## Finding the pressure that gives LuAl2BiO6 (P4/mmm) a target density

I look for the pressure at which the density of LuAl2BiO6 (P4/mmm) comes to 9.08 g/cm³, within 0.02 g/cm³, using MACE-MPA-0+D3(BJ) in MACE. My calculations cover 0, 2.5, 5, 7.5 and 10 GPa and nothing else.

Starting at 0 GPa, I get 8.68 g/cm³. So far the result is too low, and pressure raises the density. I therefore tried 2.5 GPa next and got 8.79 g/cm³. A straight line through the last two runs reaches the target at about 9.1 GPa. The nearest available setting is 10 GPa, which gives 9.08 g/cm³. This falls within the tolerance, so I ended the search.

The table below lists all runs described above, in the order I made them.

| pressure (GPa) | density (g/cm³) |
|---|---|
| 0 | 8.68 |
| 2.5 | 8.79 |
| 10 | 9.08 |